Question: which of 10 crystals of space group P-3m1 has an elastic constant C12 of 29.8 GPa, within 6.0 GPa? Elastic constant C12 was calculated one candidate at a time with HSE06 in the unnamed code.

Known mean nearest-neighbour distances from earlier calculations, per candidate:

| candidate | mean nearest-neighbour distance (Å) |
|---|---|
| ZrTaC2 | 2.2667 |
| TaMo3N4 | 2.1494 |
| ZrTiC2 | 2.2457 |
| Ta2VC3 | 2.1583 |
| VMo3N4 | 2.1192 |
| Ti2VC3 | 2.1078 |
| AlCo2Ge2 | 2.3566 |
| Y3Mg2Zn | 3.2056 |
| Zr2VC3 | 2.2281 |
| Nb2VC3 | 2.1576 |

For crystals of space group P-3m1, previous results show a trend: larger mean nearest-neighbour distance, mostly lower elastic constant C12. The choice of candidates follows it. I started with VMo3N4. Result: 222.2 GPa. Above target, so the next candidate has a larger mean nearest-neighbour distance: Y3Mg2Zn at 3.2056 Å. It gives 26.4 GPa. That is close enough to 29.8 GPa to be within the tolerance, so this crystal is the one sought.